Target: a Debye temperature of 179.24 K, within 10.00 K. Candidates: 11 crystals of space group I4/mmm. Each is calculated in turn with PET-OMat-S in UPET 0.3.1.

For every candidate, the mean atomic mass is already known. It is listed below.

\begin{tabular}{lr}
\hline
candidate & mean atomic mass (u) \\
\hline
ZrPd7As2 & 99 \\
ZrHf4C5 & 87 \\
Ti2AlAg & 58 \\
ScPd7As2 & 94 \\
Nb3V2N5 & 45 \\
Hf2Pd & 154 \\
ZrMo2CN2 & 54 \\
Hf2Nb2CrN5 & 66 \\
Hf2WC3 & 96 \\
SrMnPb2 & 139 \\
BaAg2Se2 & 102 \\
\hline
\end{tabular}

For crystals of space group I4/mmm, earlier results indicate that the Debye temperature is mostly lower where the mean atomic mass is higher. The search uses this to decide which candidate to try.

1. The search starts with Hf2Nb2CrN5. The result is 477.12 K.
2. Too high, so the search moves to a higher mean atomic mass. SrMnPb2 has 139 u and gives 139.16 K.
3. The result is below the target. BaAg2Se2 has a lower mean atomic mass (102 u) and is tried next. It gives 183.85 K.

This is the crystal searched for. The search ends.